Which of the point defects in crystals that contain magnesium has the maximum gap near the Fermi level we want

We have 9 point defects in crystals that contain magnesium and want the one whose maximum gap near the Fermi level is 1.09 eV, within 0.03 eV. Each candidate gets its own PBE+D3 calculation in SIESTA, one after another. From earlier calculations we already know the change in volume per atom of each candidate, which is listed here:

| candidate | crystal structure | defect | change in volume (%) |
|---|---|---|---|
| MgCdI2Br2 | Pmm2 | 12.5% Te | 1.2 |
| Mg2Hg2SeS3 | P3m1 | 25% Al | -1.5 |
| Mg2Zn3O5 | R3m | 6.67% N | 0.0 |
| MgZn5O6 | P3m1 | 5.56% N | 0.6 |
| MgZn3O4 | I-42m | Al-doped, cell of 32 atoms | 0.3 |
| MgSiN2 | R-3m | Au-doped, cell of 28 atoms | 4.2 |
| Mg6ZnSnO8 | C2/m | 16.7% Al | 1.3 |
| MgZnO2 | Cm | 25% La, −2% biaxial strain in the (10-10) plane | 8.3 |
| MgZn4O5 | I-4m2 | 10% Cl | 7.3 |

So, going by earlier results for point defects in crystals that contain magnesium, a larger change in volume per atom mostly means a larger maximum gap near the Fermi level, and that is how the candidate is chosen. Beginning with Mg2Hg2SeS3 with 25% Al, we get a maximum gap near the Fermi level of 0.38 eV. We're below the target, so we pick Au-doped MgSiN2, whose change in volume per atom of 4.2 % is larger. That gives 2.41 eV. Drawing a straight line through the last two points, the target should sit near a change in volume per atom of 0.5 %. The closest remaining candidate is MgZn5O6 with 5.56% N, at 0.6 %, which gives 1.10 eV. So the search stops here, since this crystal is the one we were after, found after three runs.